**Screening crystals of space group Fm-3m that contain oxygen by lattice parameter a**

Using AM05 in VASP, we calculate the lattice parameter a of 11 crystals of space group Fm-3m that contain oxygen one after another until one reaches 8.110 Å within 0.010 Å.

The table collects the mean atomic mass of the candidates, which we know before starting.

| candidate | mean atomic mass (u) |
|---|---|
| Ba2ZrTiO6 | 51 |
| PbAsO3 | 66 |
| ScTaPb2O6 | 74 |
| ScPb2BiO6 | 76 |
| Sr2TaAlO6 | 48 |
| Sr2TaGaO6 | 52 |
| Ba2MgWO6 | 58 |
| Ba2ZnWO6 | 62 |
| GeAsO3 | 39 |
| ScPb2SbO6 | 68 |
| ScTaGe2O6 | 47 |

For crystals of space group Fm-3m that contain oxygen, earlier results link a higher mean atomic mass to a larger lattice parameter a in most cases, which directs the search. For PbAsO3, the first candidate, we obtain a lattice parameter a of 7.915 Å. This is too low, so we turn to a crystal with a higher mean atomic mass: ScPb2BiO6, with 76 u, gives 8.266 Å. The last two results place the target at a mean atomic mass of about 72 u on a straight line. Nearest among the remaining crystals is ScTaPb2O6 (74 u), which gave 8.101 Å. This crystal is the one sought, and the search ends.